The question is which of 9 crystals of space group R3m has a volume per atom of 14.71 Å³, within 0.80 Å³. The volume per atom was calculated for one candidate at a time, with SevenNet-l3i5 in SevenNet 0.13.0. The candidates and their known mean atomic masses are as follows.

```
candidate   mean atomic mass (u)
BaTiO3                     46.64
CdHg3Te4                  153.07
Ga5As2P3                   59.14
Ti2VMo2N5                  40.86
AlGa3AsP3                  50.50
YSc2GaN4                   38.07
CoPdRu2Si8                 49.35
CdHg3S4                   105.30
CdHg3Se4                  128.76
```

As a guide, earlier results for crystals of space group R3m suggest that a higher mean atomic mass usually goes with a larger volume per atom, and candidates are chosen on that basis. Starting with BaTiO3, the result is 13.55 Å³. The value is too low. Moving to a higher mean atomic mass, the next candidate was AlGa3AsP3, with 50.50 u, and it gave 21.42 Å³. Since the result is above the target, I chose a crystal with a lower mean atomic mass, namely CoPdRu2Si8 (49.35 u), which gave 14.62 Å³. This crystal is accordingly the one that was being looked for, and no further candidates need to be examined.